I searched for the pressure that gives ScInO3 (C2/m) a volume per atom of 12.20 Å³, accepting a deviation of 0.04 Å³. All runs used SevenNet-0 with SevenNet. Runs are possible at 0, 2.5, 5 and 10 GPa and at no other settings.

At 0 GPa, the calculation gives 13.06 Å³. Because pressure lowers the volume per atom, and the current value is too high, the appropriate next step is 2.5 GPa. The run there gives 12.83 Å³. A straight line through the last two runs reaches the target at about 9.3 GPa. The nearest available setting is 10 GPa, which gave 12.22 Å³. This meets the target within the tolerance. The search is complete after three runs.